For Sc2GaInO6 (R3), the strain along [1-100] under uniaxial stress was sought at which the static permittivity equals 16.58 to within 0.07, using the unnamed code with r2SCAN. The runs are restricted to the settings -1.5, 0, +1.5 and +3 %.

The search was started at 0 %, where a value of 16.37 was obtained. The value falls short of the target, and with a single point the direction of change is unknown. A second calculation at +1.5 % gave 16.73. Neither 0 % nor +1.5 % gives a result within the tolerance of the target, although 16.58 lies between the two. No further settings are available between them. The best result is 16.73, obtained with +1.5 %, and the target corresponds to about +0.9 % on a straight line between the two results.